## Screening crystals of space group C2 for a target band gap

The aim is to find, among 12 crystals of space group C2, one with a band gap of 6.6 eV, to within 0.2 eV. The band gap is calculated with r2SCAN in the unnamed plane-wave code, one candidate at a time. Before the calculations, the structures were relaxed using PBEsol.

The table gives the known mean atomic mass for every candidate.

```
candidate    mean atomic mass (u)
KCuH2O2                     22.78
Nb4P4SeS3                   55.89
V2ZnO6                      29.25
NaCuH2O2                    20.09
Si3CO8                      18.69
SiGe5Sn2Pb2                104.31
LuScSi2O7                   35.28
YScSi2O7                    27.46
CsCuH2O2                    38.41
Ge3Sn3N8                    49.01
ZrTiSi2Ge2                  56.75
RbCuH2O2                    30.50
```

The choice is guided by earlier results for crystals of space group C2: where the mean atomic mass is higher, the band gap is mostly smaller.

Candidate one is CsCuH2O2: 2.8 eV. That is too low. The next candidate has a lower mean atomic mass: NaCuH2O2 (20.09 u), which gives 2.3 eV. NaCuH2O2 runs against the expected trend and moves away from the target. Other factors besides the mean atomic mass play a part. The search continues. As the value is below the target, Si3CO8 is chosen next for its lower mean atomic mass of 18.69 u. It yields 6.6 eV. The result is close enough to the target, and the search among crystals stops here.